Tuning the mean nearest-neighbour distance of Sr2HfSnO6 (I4/m) through the share of Sr replaced by Ca

We determine, through calculations with PBEsol in VASP 6.6.1, the share of Sr replaced by Ca at which the mean nearest-neighbour distance of Sr2HfSnO6 (I4/m) equals 2.153 Å within 0.002 Å. Only the settings 0, 25, 50, 75 and 100 % were available for the calculations, and any answer must be drawn from them.

The search opens with a run at 0 %, which gives 2.164 Å. With the first run at a limit of the range and its value too high, the search could move in one direction only. It turned next to 25 %, and the result was 2.152 Å. The result falls within the tolerance, which ends the search after two runs. Between the calculated points, a value of exactly 2.153 Å would correspond to about 22.9 %.